The question addressed here is what shear strain between [110] and [001] gives Cu3Ru (P4/mmm) a mean nearest-neighbour distance of 2.5151 Å, to within 0.0020 Å. Each step is a calculation with PET-OMAD-S, carried out in UPET. The available settings are limited to 0, +1.5, +3 and +4.5 %.

The first run, at 0 %, gives 2.5301 Å. The first run used a setting at one end of the available range, and its value was too high. Only settings on one side therefore remain, and the next is +3 %, which gives 2.4990 Å. On a straight-line estimate the target falls at about +1.4 %, so the next run is at the nearest setting, +1.5 %. It gives 2.5145 Å. This meets the target within the tolerance, and the search finished after three runs.